This search looks among 14 crystals that contain yttrium for a mean nearest-neighbour distance of 2.31 Å within 0.03 Å. Each candidate is calculated in turn with SevenNet-0 in SevenNet. Each candidate comes with a known mean atomic mass, listed here.

| candidate | mean atomic mass (u) |
|---|---|
| Ba2YRuO6 (Fm-3m) | 56 |
| YAgAs2 (P4/nmm) | 87 |
| YV2GaO8 (I-4) | 32 |
| YAlInN3 (Cm) | 45 |
| YAl4N5 (R-3m) | 27 |
| YSn2 (Cmce) | 109 |
| LaLuY2O6 (P3m1) | 59 |
| Ba2YBiO6 (P4/mmm) | 67 |
| YCo2Ge2 (I4/mmm) | 70 |
| YScO3 (R3c) | 36 |
| Ce2YO3 (P-3m1) | 70 |
| YAlGaN3 (P2_1) | 38 |
| YAlIn2N4 (P3m1) | 50 |
| YSc2AlO6 (R-3) | 30 |

Among crystals that contain yttrium, a higher mean atomic mass has mostly gone with a larger mean nearest-neighbour distance in earlier results, and the choice here follows this.

The search begins with YCo2Ge2, which gives 2.49 Å. Since the result is too high, LaLuY2O6 is chosen next for its lower mean atomic mass of 59 u, and it gives 2.31 Å. With this result the crystal that was looked for has been found.